We search 12 crystals that contain niobium for one with a density of states near the Fermi level of 0.38 states/eV per atom to within 0.02 states/eV per atom, computing each candidate in turn with LDA in VASP 6.6.1.

Previous calculations provide the following values of mean nearest-neighbour distance for the candidates:

| candidate | mean nearest-neighbour distance (Å) |
|---|---|
| NbMo (Cmmm) | 2.749 |
| Ta5Nb (Pmmm) | 2.711 |
| NbVCN (R3m) | 2.086 |
| Nb2S5 (Cmmm) | 2.359 |
| TiNb2CoCu6 (P4mm) | 2.457 |
| Ta2Nb2Bi3As (C2) | 2.710 |
| NbS2 (CdI2 type) | 2.452 |
| NbWMo2 (F-43m) | 2.730 |
| ZrNbSiGe (Pmm2) | 2.635 |
| TaNbCN (P4/mmm) | 2.194 |
| Nb6CN2 (P312) | 2.154 |
| Sr2ZrNbO6 (P4/mmm) | 2.191 |

Prior data on crystals that contain niobium link a larger mean nearest-neighbour distance with a higher density of states near the Fermi level in most cases. This relation directs the search.

The first candidate is Sr2ZrNbO6, with a density of states near the Fermi level of 0.21 states/eV per atom.

The result falls short of the target. We turn to Nb2S5, whose mean nearest-neighbour distance is larger at 2.359 Å, and obtain 0.57 states/eV per atom.

Drawing a straight line through the last two results suggests a mean nearest-neighbour distance near 2.270 Å. The nearest remaining candidate is TaNbCN (2.194 Å), giving 0.39 states/eV per atom.

This crystal meets the target of 0.38 states/eV per atom within the tolerance, so the search stops here.